# Screening crystals of three elements by maximum zone-centre phonon frequency without LO shift

Which of 10 crystals of three elements has a maximum zone-centre phonon frequency without LO shift of 451 cm⁻¹, within 20 cm⁻¹? We calculate the maximum zone-centre phonon frequency without LO shift for one candidate at a time with PET-MAD-S 1.6 in UPET.

Previous calculations provide the volume per atom of each candidate. The table lists them.

```
candidate,volume per atom (Å³)
W3Mo2Si10 (Fmmm),13.31
Ta3NbC4 (Pm-3m),11.14
Ta2NbN3 (Imm2),10.78
RuWP2 (Pmn2_1),13.95
TiGeO3 (P4mm),12.77
NbAsF (Cmmm),17.18
ZrNbGe4 (F222),17.11
GaInBi2 (P3m1),35.27
Al2GaBi3 (P3m1),32.30
TaNb3C4 (Pm-3m),11.28
```

Earlier results for crystals of three elements suggest a rule. Those with a larger volume per atom mostly show a lower maximum zone-centre phonon frequency without LO shift, and this steers the choice.

Starting with Ta3NbC4, we get 527 cm⁻¹.

This is too high, so the next candidate has a larger volume per atom: RuWP2, with 13.95 Å³. It gives 397 cm⁻¹.

The last two results, joined by a straight line, point to a volume per atom near 12.78 Å³. Running TiGeO3, whose volume per atom of 12.77 Å³ is the nearest among those left, gives 833 cm⁻¹.

Since the value is above the target, the next choice is W3Mo2Si10, whose volume per atom is larger at 13.31 Å³. The result is 443 cm⁻¹.

The search ends with this crystal, which meets the target after four runs.